The question was which of 9 crystals of space group P3m1 that contain nitrogen would give a band gap of 4.2 eV, with a tolerance of 0.2 eV. Candidates were calculated one after the other with rSCAN in GPAW 26.7.0. The calculations started from crystal structures that had been relaxed with r2SCAN. Before the search, the mean atomic mass of every candidate was already known. The values are listed here.

<table>
<tr><th>candidate</th><th>mean atomic mass (u)</th></tr>
<tr><td>GaInAsN</td><td>68</td></tr>
<tr><td>Al2GaP2N</td><td>33</td></tr>
<tr><td>GaIn5N6</td><td>61</td></tr>
<tr><td>Al3GaB2N6</td><td>21</td></tr>
<tr><td>Al2PN</td><td>25</td></tr>
<tr><td>Al5GaN6</td><td>24</td></tr>
<tr><td>Sc2AlInN4</td><td>36</td></tr>
<tr><td>Al3In3As2N4</td><td>53</td></tr>
<tr><td>AlGa4InN6</td><td>42</td></tr>
</table>

For crystals of space group P3m1 that contain nitrogen, earlier results had shown that the mean atomic mass and the band gap mostly moved in opposite directions, with a higher mean atomic mass giving a smaller band gap. We relied on this when choosing.

1. Al2GaP2N was taken first, and its band gap came out at 0.6 eV.
2. The result was below the target, and we moved to a lower mean atomic mass with Al3GaB2N6 (21 u), which gave 4.1 eV.

This was the crystal in question, found after two runs.